Which of these 9 crystals of two elements has an elastic constant C12 of 142.8 GPa, within 3.0 GPa? To find out, I calculate the elastic constant C12 for one candidate at a time with PBEsol+D3(BJ) in SIESTA 5.4.2.

From earlier calculations, the mean nearest-neighbour distance of each candidate is already known. Here they are:

| candidate | structure | mean nearest-neighbour distance (Å) |
|---|---|---|
| InSe | P-6m2 | 2.6468 |
| Cu2S | Pn-3m | 2.0880 |
| GeC | wurtzite | 1.9737 |
| MgO | rock salt | 2.1008 |
| MgSe | zinc blende | 2.5626 |
| Cu2Se | Pn-3m | 2.2188 |
| Cu2O | Pn-3m | 1.8164 |
| NaCl | rock salt | 2.7565 |
| HgF2 | fluorite | 2.3622 |

The choice was guided by earlier results for crystals of two elements, where those with a larger mean nearest-neighbour distance mostly had a lower elastic constant C12.

The first calculation, for Cu2S, gave 85.2 GPa. That is too low, so the next candidate has a smaller mean nearest-neighbour distance: Cu2O, with 1.8164 Å. It gave 142.9 GPa. Since that is close enough to 142.8 GPa, this crystal is the one the search was meant to find, and the search ends after two runs.